A target formation energy among crystals that contain arsenic

To find which of 11 crystals that contain arsenic reaches a formation energy of -1.23 eV/atom within 0.06 eV/atom, calculations with PBE+U in VASP are made candidate by candidate.

Already known for each candidate is the mean atomic mass, given in the following table.

\begin{tabular}{lr}
\hline
candidate & mean atomic mass (u) \\
\hline
SrV2As2O8 (R-3) & 36 \\
Mn3SnAs4O16 (Pm) & 35 \\
Ni2BiAsO6 (Cmcm) & 50 \\
Li3FeAs2O8 (C2/c) & 25 \\
MnOs2As4O14 (P-1) & 46 \\
Gd2GeAs2 (Ibam) & 107 \\
GdNi9As5 (P6\_3/mmc) & 71 \\
VFe2As3O12 (Cmm2) & 32 \\
Ba2MnAs2O8 (C2/m) & 47 \\
EuRhAs2 (Pnma) & 101 \\
CoAuAsO4 (P2\_1/c) & 56 \\
\hline
\end{tabular}

The choice is guided by earlier results for crystals that contain arsenic: in these, a higher mean atomic mass mostly comes with a higher formation energy. First comes Ba2MnAs2O8, with a formation energy of -2.45 eV/atom. The value falls short, so the choice falls on a higher mean atomic mass: EuRhAs2 (101 u) yields -0.81 eV/atom. Since the result is too high, the next candidate has a lower mean atomic mass. This is CoAuAsO4, at 56 u, and it gives -1.25 eV/atom. Since this is within the tolerance of the target value, this crystal is the one that was looked for, found after three runs.